In this example we had 9 crystals of the Cu3Au type and wanted to find one with a density of states near the Fermi level of 1.01 states/eV per atom, within 0.04 states/eV per atom. We calculated the density of states near the Fermi level with PBEsol in ABINIT, one candidate at a time. We did not relax the structures in this step. They had already been relaxed with PBE.

To guide the search, we used the mean atomic mass, which was already known for all candidates. The table below gives it.

```
candidate	mean atomic mass (u)
TaAl3	65.47
Ir3Si	151.19
Ti3Ag	62.87
TaRh3	122.42
TaCo3	89.44
TaRu3	121.04
Nb3Si	76.70
Ti3Nb	59.13
TaIr3	189.40
```

Among crystals of the Cu3Au type, a higher mean atomic mass had mostly gone together with a lower density of states near the Fermi level in earlier results. This pattern helped us decide which candidate to try.

The first candidate was TaIr3, and its density of states near the Fermi level came out as 0.37 states/eV per atom.

We were below the target. Following the rule of thumb, we tried TaRh3, whose mean atomic mass of 122.42 u is lower. The result was 0.55 states/eV per atom.

This was too low, so next we chose a crystal with a lower mean atomic mass: Nb3Si, whose mean atomic mass is 76.70 u. It gave 0.99 states/eV per atom.

Since this matched the target of 1.01 states/eV per atom closely enough, we had found the crystal we wanted.